**Search among crystals that contain lanthanum for a crystal with a given Debye temperature**

To find a Debye temperature of 272.1 K within 8.0 K among 12 crystals that contain lanthanum, candidates are calculated one at a time with MACE-MPA-0 in MACE. The known mean atomic mass of the candidates is as follows:

| candidate | structure | mean atomic mass (u) |
|---|---|---|
| La4Sn3 | I-43d | 130 |
| La2CdS4 | spinel | 74 |
| La8Se7SO4 | P1 | 88 |
| LaCo3Ni2 | Cmmm | 72 |
| LaMg2Ge2 | P-3m1 | 67 |
| LaYCu2O4 | P2/m | 52 |
| La4BiSbO4 | P4/mmm | 95 |
| La3Y3Ta2O14 | C2 | 58 |
| LaBi | rock salt | 174 |
| LaSb | rock salt | 130 |
| LaGe3 | Cu3Au type | 89 |
| LaMgPO | R-3m | 53 |

For crystals that contain lanthanum, earlier results indicate that the Debye temperature is mostly lower where the mean atomic mass is higher. This guides the choice.

We start with LaBi, whose Debye temperature comes out as 198.6 K. A lower mean atomic mass should raise the result, so La4Sn3 (130 u) is calculated next, giving 195.7 K. Against the rule of thumb, La4Sn3 moved the result away from the target. The mean atomic mass is evidently not the only factor, and the search goes on. Since the result is too low, we turn to a lower mean atomic mass and take La4BiSbO4 (95 u). It gives 245.7 K. From the last two results, a straight line suggests a mean atomic mass of about 77 u. La2CdS4, with 74 u, is nearest among the rest and gives 211.5 K. Contrary to the rule of thumb, the result moved away from the target with La2CdS4. Factors other than the mean atomic mass play a role, and we go on. Since the result is too low, we turn to a lower mean atomic mass and take LaYCu2O4 (52 u). It gives 343.9 K. A straight line through the last two points gives a mean atomic mass of about 64 u. We take LaMg2Ge2, whose mean atomic mass of 67 u is nearest among those left, and obtain 272.9 K. This is the crystal sought, and the search ends.